**Search among films that contain oxygen by ionisation energy**

This section searches 12 films that contain oxygen for one with an ionisation energy of 6.02 eV, within 0.10 eV, calculating one candidate at a time with PBEsol in Quantum ESPRESSO 7.5.

For each candidate, earlier calculations provide the mean nearest-neighbour distance:

| candidate | crystal structure | film | mean nearest-neighbour distance (Å) |
|---|---|---|---|
| Cu3AuO2(0001) | R-3m | 11.6 Å | 1.8764 |
| AlInCdO4(11-20) | R3m | 6.6 Å | 1.9602 |
| TiO2(100) | Pbcn | 9.1 Å | 1.8368 |
| BaHfAg2O4(010) | C2/m | 8.5 Å | 2.0801 |
| MgV2O6(010) | C2/m | 3.5 Å | 1.7200 |
| Mg2ZnO3(10-10) | P-3m1 | 7.8 Å | 1.9572 |
| GaInO3(11-20) | R3c | 5.3 Å | 1.9537 |
| Mg3Zn2O5(100) | C2/m | 4.3 Å | 1.8876 |
| KSbO2(001) | C2/c | 9.2 Å | 2.1398 |
| GeSnO4(001) | P2_1/c | 7.4 Å | 1.8840 |
| Al2O3(11-20) | R3m | 9.0 Å | 1.8025 |
| AlGaO3(110) | C2/m | 5.8 Å | 1.8018 |

Among films that contain oxygen, a larger mean nearest-neighbour distance has mostly gone with a lower ionisation energy in earlier results, and the search uses this as a guide. For GaInO3(11-20), the first candidate, the result is 6.79 eV. Too high. Moving to a larger mean nearest-neighbour distance, the next choice is BaHfAg2O4(010) (2.0801 Å), which yields 4.48 eV. A straight line through the last two results puts the target at a mean nearest-neighbour distance of about 1.9958 Å. Of the candidates left, AlInCdO4(11-20) comes nearest (1.9602 Å), and it gives 6.15 eV. After three runs, the search ends without a match. The results and the guiding rule place the mean nearest-neighbour distance of the wanted crystal between 1.9602 Å and 2.0801 Å, but no candidate not yet tried lies in that interval. Closest result: AlInCdO4(11-20), with 6.15 eV.